A value of the biaxial strain in the (0001) plane is looked for at which the isotopically pure lattice thermal conductivity at 300 K of SiC (wurtzite) lies within 9.0 W/(m K) of 327.1 W/(m K). The calculations are done in UPET 0.3.1 with PET-OMat-S. Calculations can be run only at the following settings: -0.8, 0, +0.8 and +1.6 %.

First, the calculation is run at 0 %, giving 449.1 W/(m K). The result is too high, but with only one run it is not known which way the setting should be changed. A second run is therefore made at +0.8 %, and 387.9 W/(m K) is obtained. A straight line through the last two runs reaches the target at about +1.59 %. The nearest setting available is +1.6 %, where 327.6 W/(m K) is obtained. The result is close enough to the target, 327.1 W/(m K), and no further runs are needed. In total, three runs were made.

All runs described above are listed in the table below, in the order in which they were made.

```
strain (%)  lattice thermal conductivity at 300 K, single isotopes (W/(m K))
0                                                                      449.1
0.8                                                                    387.9
1.6                                                                    327.6
```